The 12 single layers that contain tellurium considered here are calculated one at a time with r2SCAN in GPAW, until one gives an electron affinity of 4.85 eV within 0.05 eV. Structural relaxation had been carried out earlier with PBE.

The band gap of each candidate is known from earlier calculations and is listed below.

```
candidate       band gap (eV)
Bi2Te3                   1.24
GaTe                     1.72
PbBi2Te4                 1.32
BiSbTe3                  1.02
Sc2Te2Se                 0.67
Zr2Hf2Te3Se3S2           0.30
Hf6TeSeS10               0.98
MnBi2Te4                 1.06
Bi2Te2Se                 1.13
Sb2Te2S                  0.95
VTe2                     0.35
In2TeSe                  1.68
```

Earlier results for single layers that contain tellurium show that those with a larger band gap mostly have a smaller electron affinity. This guides the choice of candidate.

1. Starting with Bi2Te2Se, one obtains 4.57 eV.
2. The result falls short of the target. The next candidate is therefore Sb2Te2S, whose band gap is smaller at 0.95 eV, and it yields 4.23 eV.
3. The value for Sb2Te2S departs from the target rather than approaching it, so the band gap is only a partial guide. With the result below the target, VTe2 follows, having a band gap of 0.35 eV, which is smaller. Its result is 4.88 eV.

As the value meets the target of 4.85 eV within the tolerance, the search ends with this crystal.